For MgZn3Te2Se2 (P3m1), the biaxial strain in the (0001) plane is sought at which the mean nearest-neighbour distance equals 2.562 Å within a tolerance of 0.001 Å. The mean nearest-neighbour distance is calculated with AM05 using SIESTA. Calculations are available only at 0, +0.8, +1.6 and +2.4 %.

The search begins at +0.8 %, where the result is 2.564 Å. The value obtained so far is too high. Since stretching a crystal usually moves its atoms apart, the next setting is 0 %, which gives 2.558 Å. The target of 2.562 Å lies between the results for 0 % and +0.8 %, which are neighbouring settings, but neither result is within the tolerance. The closer of the two is +0.8 %, with 2.564 Å. Linear interpolation between the two results reaches the target at about +0.53 %.